Using GPAW 26.7.0 with PBEsol, the search determines the share of Se replaced by S at which the density of MnIn2AgSe4 (I-42m) equals 4.706 g/cm³, within a tolerance of 0.050 g/cm³. Runs are possible only at the following settings: 0, 25, 50, 75 and 100 %.

The search begins at 100 %, where the calculation gives 4.606 g/cm³. With the starting setting at the edge of what is available and its result below the target, the search can only proceed in one direction. It moves to 75 %, where the calculation returns 4.846 g/cm³. No available setting meets the tolerance. The target of 4.706 g/cm³ lies between the results of the neighbouring settings 75 % and 100 %, but both miss it by too much. Of the two, 100 % comes closest with 4.606 g/cm³, and linear interpolation places the target at roughly 90 %.